The aim was to find the biaxial strain in the (001) plane that brings the volume per atom of Si3SnO8 (Cmmm) to 9.24 Å³, within 0.02 Å³. The calculations used rigid-ion Morse in LAMMPS. Runs can be performed at -1, 0, +1 and +2 %, and at no other setting.

We started at 0 % and obtained 9.19 Å³. So far the result is too low. It is known that stretching a crystal usually gives it more volume. The search therefore moves to +1 %. There the value is 9.31 Å³. No available setting meets the tolerance. The results for 0 % and +1 %, two adjacent settings, lie on either side of 9.24 Å³. The better of these is 0 %, giving 9.19 Å³. Interpolating linearly between them, the target would be reached at about +0.4 %.